The search looks among 10 crystals of two elements for one with a density of states near the Fermi level of 0.7 states/eV per atom, within 0.1 states/eV per atom. Each candidate is calculated in turn with PBE+D3 in CP2K 2026.2.

The table lists the candidates with their volume per atom. The values come from earlier calculations.

```
candidate	structure	volume per atom (Å³)
BaAs2	P6/mmm	28.29
Hg3P2	Pn-3m	24.92
Ca2P	R-3m	33.85
LuS	wurtzite	25.57
LuIn3	Cu3Au type	23.88
MgAg	CsCl type	18.73
BP	NiAs type	10.09
LiZn	R-3m	13.91
SrHg	CsCl type	31.20
InAg	WC type	20.52
```

Among crystals of two elements, a larger volume per atom mostly goes with a higher density of states near the Fermi level, according to earlier results. The search made use of this.

The first calculation, for LiZn, gives 0.3 states/eV per atom. This is too low. A crystal with a larger volume per atom is next. This is InAg, with a volume per atom of 20.52 Å³. It gives 0.3 states/eV per atom. This lies below the target. A larger volume per atom is needed. BaAs2 has 28.29 Å³ and gives 0.5 states/eV per atom. The result is too low. The next crystal, SrHg, has a larger volume per atom of 31.20 Å³. It yields 0.6 states/eV per atom. This is the crystal that was looked for. No further crystals were checked.